# Searching among crystals of space group I-4 that contain selenium for a given lattice parameter c

Among 13 crystals of space group I-4 that contain selenium, we look for one whose lattice parameter c comes to 10.584 Å, allowing 0.080 Å. The lattice parameter c is obtained with HSE06 in VASP, candidate by candidate.

Each candidate's mean atomic mass is known beforehand and appears in the table below.

\begin{tabular}{lr}
\hline
candidate & mean atomic mass (u) \\
\hline
NaGa2AgSe4 & 73 \\
Cu2ZnSnSe4 & 78 \\
TlCu2BSe4 & 82 \\
AlAu2BSe4 & 93 \\
BeCu2GeSe4 & 66 \\
ZnCu2GeSe4 & 73 \\
Al4SeC2S & 30 \\
Ga4SeC2S & 52 \\
In4SeC2S & 74 \\
CaMgInAgSe4 & 75 \\
AlAg2BSe4 & 71 \\
AlCuHg2Se4 & 101 \\
CdAgAuSiSe4 & 95 \\
\hline
\end{tabular}

Among crystals of space group I-4 that contain selenium, a higher mean atomic mass has mostly gone together with a larger lattice parameter c in earlier results, and the search makes use of this. For ZnCu2GeSe4, the first candidate, the calculation gives 11.123 Å. This is too high, so a crystal with a lower mean atomic mass comes next: BeCu2GeSe4, with 66 u. It gives 10.649 Å. With this result inside the tolerance, the search among the crystals stops here.